At which biaxial strain in the (010) plane does the density of CrMoB8 (C2/m) reach 4.62 g/cm³, within 0.01 g/cm³? Calculations with PET-OMat-S in UPET answer this. The available settings are limited to 0, +1, +2 and +3 %.

The search starts at 0 %. The result is 4.85 g/cm³. So far the value is too high. It is known that stretching a crystal usually lowers its density. This points to +2 % as the next setting. The result is 4.70 g/cm³. A linear estimate from the last two runs puts the target at about +3.1 %. The closest setting on offer is +3 %. It gives 4.63 g/cm³. This is within the tolerance of the target. The search ends with three runs in total.